**Exercise: a search through films with (100) faces that contain sulfur for a chosen ionisation energy**

In this exercise, we search 12 films with (100) faces that contain sulfur for one with an ionisation energy of 4.97 eV, to within 0.07 eV. Each candidate is calculated separately with HSE06@PBE in GPAW 26.7.0. For the geometry, we used structures that had already been relaxed with r2SCAN. The following table shows the band gap for all candidates, known from earlier calculations.

| candidate | crystal structure | film | band gap (eV) |
|---|---|---|---|
| BaTeS2(100) | P-42_1m | 14.4 Å | 2.04 |
| Zn4TeSe2S(100) | I-42m | 8.5 Å | 1.20 |
| Cd3SeS2(100) | Imm2 | 4.2 Å | 2.92 |
| ZrSO(100) | P4/nmm | 7.2 Å | 2.98 |
| Pb2SeS(100) | P4/nmm | 4.3 Å | 2.24 |
| Zn2CdSeS2(100) | I-4m2 | 7.9 Å | 2.81 |
| LaHS(100) | P4/nmm | 4.1 Å | 3.67 |
| Cd3Se2S(100) | I-4m2 | 8.6 Å | 2.21 |
| Zn2CdS3(100) | Cmc2_1 | 11.9 Å | 3.27 |
| Li2GePbS4(100) | I-42m | 9.7 Å | 2.73 |
| Mg2SeS(100) | Pmmn | 9.4 Å | 2.08 |
| MgZn4S5(100) | Imm2 | 7.6 Å | 3.78 |

Earlier results tell us something useful here: among films with (100) faces that contain sulfur, the ionisation energy is mostly higher when the band gap is larger. The choice of candidates follows this trend.

First we calculate ZrSO(100) and obtain 6.42 eV. Too high. Next is Zn4TeSe2S(100), whose band gap is smaller, at 1.20 eV. Its result is 4.97 eV. The result is within the tolerance, and this crystal is the one the search was after.